**Finding a crystal with a required substitution energy among tin-doped crystals that contain arsenic**

Our question is which of 10 tin-doped crystals that contain arsenic has a substitution energy equal to 1.310 eV, within a tolerance of 0.030 eV. We answer it by calculating one candidate at a time, with MACE-MPA-0 in MACE.

Before we begin, it is helpful to see the change in volume per atom of each candidate. The values in the table come from earlier calculations.

| candidate | crystal structure | defect | change in volume (%) |
|---|---|---|---|
| Ga2InSb2As | P3m1 | Sn-doped, cell of 24 atoms | -0.055 |
| Al5As2P3 | R3m | Sn-doped, cell of 30 atoms | 1.745 |
| Al3In2AsP4 | R3m | Sn-doped, cell of 40 atoms | -0.139 |
| Al2SbAs | P3m1 | Sn-doped, cell of 36 atoms | 1.827 |
| GaAs | I-4m2 | Sn-doped, −3% biaxial strain in the (001) plane, cell of 32 atoms | 1.201 |
| Al2In2SbAs3 | R3m | Sn-doped, cell of 32 atoms | -0.115 |
| Fe4AsP | P4mm | Sn-doped, cell of 24 atoms | 2.925 |
| FeReAs | P-62m | Sn-doped, cell of 27 atoms | 1.990 |
| Al4GaSb2As3 | R3m | Sn-doped, cell of 30 atoms | 0.370 |
| In2AsN | R3m | Sn-doped, cell of 28 atoms | 0.436 |

Within tin-doped crystals that contain arsenic, earlier results show that the substitution energy is mostly higher when the change in volume per atom is larger. This observation guides the choice that follows. We begin with Sn-doped In2AsN. Its substitution energy comes out as 0.584 eV. The result lies below the target. We therefore turn to Sn-doped FeReAs, which has a larger change in volume per atom of 1.990 %, and obtain 1.299 eV. This crystal meets the target within the tolerance, which concludes the search.